The task was to find the strain along [001] under uniaxial stress at which the mean nearest-neighbour distance of RbTiCuN2 (P-4m2) reached 2.187 Å, within 0.001 Å. This was determined with PET-OMAD-S calculations in UPET. No runs could be made outside the settings -0.75, 0, +0.75 and +1.5 %.

Run one was done at +0.75 % and gave 2.190 Å. The last result was too high. The next setting, 0 %, was chosen on the side indicated by the fact that stretching a crystal usually moves its atoms apart. It gave 2.187 Å. That value lay within the tolerance, and the search was closed.